The aim is to find, among 16 crystals of space group Cm, a crystal whose minimum direct gap is 2.06 eV to within 0.08 eV. The minimum direct gap was computed with PBE in GPAW, one candidate at a time.

Earlier calculations give the formation energy of every candidate. These values are collected in the table below.

| candidate | formation energy (eV/atom) |
|---|---|
| Sc2GaInS6 | -1.202 |
| Li4SiGeTe6 | -0.523 |
| HfTi2GeO8 | -2.736 |
| Y2Sc3InN6 | -1.422 |
| Al2WSnO8 | -2.259 |
| MgZnCdO3 | -1.669 |
| LiSbSe2 | -0.628 |
| Ti2Pt2SeS7 | -0.773 |
| Ca3Ti2SnO9 | -2.756 |
| ZnSn2PbO6 | -1.428 |
| MgPb4Te2Se3 | -0.573 |
| Mg3ZnCd2Se3S3 | -0.988 |
| K4P3Br3 | -0.952 |
| Si3Ge7 | 0.016 |
| Sc2AlIn3N6 | -0.574 |
| LuTa2AlSe8 | -0.778 |

The choice is guided by earlier results for crystals of space group Cm: those with a higher formation energy mostly have a smaller minimum direct gap.

Starting with Ti2Pt2SeS7, we obtain a minimum direct gap of 0.67 eV.

This is below the target, so we turned to Al2WSnO8, whose formation energy of -2.259 eV/atom is lower. Its result is 2.07 eV.

The search is complete: this is the crystal being looked for.